# Screening crystals that contain lead for a given shear modulus

Which of 9 crystals that contain lead has a shear modulus of 16.60 GPa, within 1.00 GPa? The shear modulus is calculated with PET-MAD-S 1.6 in UPET, one candidate at a time.

Previously calculated volume per atom per candidate:

```
candidate         structure  volume per atom (Å³)
SiSn2Pb               P-4m2                  32.6
TlPbI3                 Pnma                  41.7
GeSnPb3C3                Pm                  21.3
VInPb2O6             P4/mmm                  13.0
Si2Ge3Pb5                Cm                  31.3
Ge3SnPb4                R3m                  33.7
MoPbO3     cubic perovskite                  12.7
Ge7Pb                  P3m1                  25.3
Mg10TlPb                 C2                  23.2
```

Within crystals that contain lead, earlier results suggest that a larger volume per atom mostly means a lower shear modulus. Candidates picked with that in mind. Began with GeSnPb3C3 and got 33.98 GPa. That is above the target. Moved to a larger volume per atom with Si2Ge3Pb5, at 31.3 Å³. Result: 21.63 GPa. A straight line through the last two results puts the target at a volume per atom of about 35.4 Å³. Nearest of those left is Ge3SnPb4, at 33.7 Å³, and it gives 16.42 GPa. Match found: this is the crystal that was looked for. Search closed.